## Determination of the strain along [110] under uniaxial stress at which TiRu (CsCl type) attains a target uniaxial stress

For TiRu (CsCl type), the strain along [110] under uniaxial stress giving a uniaxial stress of 2.7 GPa, with a tolerance of 0.6 GPa, was searched for. The calculations were carried out at the PW91 level using SIESTA 5.4.2. The accessible settings are restricted to -2.4, -1.2, +1.2 and +2.4 %, and no runs are possible at any other value.

The starting point was −2.4 %, for which −6.3 GPa was found. A value that is too low has been obtained up to this point. Since more stretching needs more tensile stress, the setting +1.2 % is selected next, and the result is 3.1 GPa. This lies within the tolerance, and the search is ended. An exact value of 2.7 GPa would, by interpolation between the runs, correspond to about +1.05 %.